**Screening films that contain magnesium for a wanted ionisation energy**

Goal: find, among 9 films that contain magnesium, a crystal whose ionisation energy is 3.76 eV give or take 0.08 eV. Method: rSCAN, code: VASP 6.6.1, one crystal per run. Keep in mind that the geometries were taken from an r2SCAN relaxation done beforehand.

Earlier calculations give the band gap for each candidate, as listed below.

| candidate | crystal structure | film | band gap (eV) |
|---|---|---|---|
| CaMg2Sb2(10-11) | P-3m1 | 14.2 Å | 1.17 |
| Mg3Se2S(11-20) | P3m1 | 4.1 Å | 3.30 |
| Mg2Si(311) | antifluorite | 11.4 Å | 0.16 |
| MgSnAs2(110) | I-42d | 10.8 Å | 1.05 |
| Mg2Ge(110) | antifluorite | 13.5 Å | 0.62 |
| MgHf2O5(001) | Cmcm | 15.5 Å | 4.17 |
| Mg5Te3Se2(100) | C2/m | 9.2 Å | 2.04 |
| MgSe(110) | zinc blende | 6.3 Å | 3.08 |
| MgO(001) | rock salt | 12.6 Å | 4.29 |

Earlier results tell us that for films that contain magnesium, the ionisation energy is mostly higher when the band gap is larger. That guides the choice here.

We begin with Mg2Ge(110) and obtain 4.06 eV. The result is above the target. We move to a smaller band gap and pick Mg2Si(311) (0.16 eV), which gives 3.78 eV. The result lies within the tolerance, so this crystal is the one we wanted.